The question is which of 13 crystals of space group P6/mmm reaches a density of 13.84 g/cm³, give or take 0.40 g/cm³. Each candidate gets its own PBE calculation in the unnamed code. We start from the mean atomic mass of each candidate, which is already known:

| candidate | mean atomic mass (u) |
|---|---|
| IrMo2 | 128.04 |
| WSi2C3 | 46.01 |
| HfSi3B2 | 47.39 |
| CoSiGe3 | 60.98 |
| Zn2CdSe3 | 80.01 |
| TiC3 | 20.98 |
| Be3Bi | 59.00 |
| NaWF2 | 61.21 |
| BaAl2B4 | 33.50 |
| Zr2Pb3C3 | 105.01 |
| Ir3C2 | 120.14 |
| Al3B2Sb | 37.39 |
| Hf3H8 | 49.41 |

Looking at earlier results for crystals of space group P6/mmm, we see that a higher mean atomic mass usually comes with a higher density. That tells us where to look.

First up is Al3B2Sb: 2.88 g/cm³. This is too low. A crystal with a higher mean atomic mass is next. This is IrMo2, with a mean atomic mass of 128.04 u. It gives 13.84 g/cm³. That matches the target of 13.84 g/cm³ within the tolerance, so this crystal is the one we wanted.